At which biaxial strain in the (110) plane does the volume per atom of Zn3Ni2Cu (P4/mmm) reach 11.928 Å³, within 0.020 Å³? PBEsol calculations in VASP 6.6.1 are used to find out. Runs are restricted to -2, -1, 0, +1 and +2 %, with no intermediate settings possible.

The first run, at 0 %, gives 11.809 Å³. The current value is too low. It is known that stretching a crystal usually gives it more volume. Accordingly, +2 % comes next and yields 12.012 Å³. The last two runs, joined by a straight line, point to about +1.2 %. At +1 %, the nearest setting available, the result is 11.918 Å³. The tolerance is met, and the search concludes.